# Searching crystals of space group R3m for a target volume per atom

The question is which of 11 crystals of space group R3m has a volume per atom of 22.998 Å³ within 0.600 Å³. To answer it, we calculate the volume per atom with PET-OMat-S in UPET, taking the candidates one by one.

We already know the mean atomic mass of all the candidates, and it is given in the following table.

```
candidate   mean atomic mass (u)
Ga3InBAs5                  70.94
Cd4TeSeS2                  90.04
GeSnC2                     53.84
Hg7Te5Se2                 157.15
ZnCdSe2                    83.93
Zn4CdSe5                   76.88
Ti3Co8Mo                   59.25
SrTiNi2As2                 67.12
Zr2Ge3Sn2C                 81.22
Li4GaAu2As                 70.79
CaSiGe                     46.93
```

For crystals of space group R3m, earlier results suggest that the mean atomic mass and the volume per atom tend to rise together: a higher mean atomic mass mostly comes with a larger volume per atom. This helps us choose among the candidates.

The search opens with Zn4CdSe5, whose calculated volume per atom is 24.818 Å³.

As the last result is too high, we pick Ga3InBAs5, whose mean atomic mass of 70.94 u is lower, and find 22.892 Å³.

That falls within the tolerance, so the search ends here with this crystal after two runs.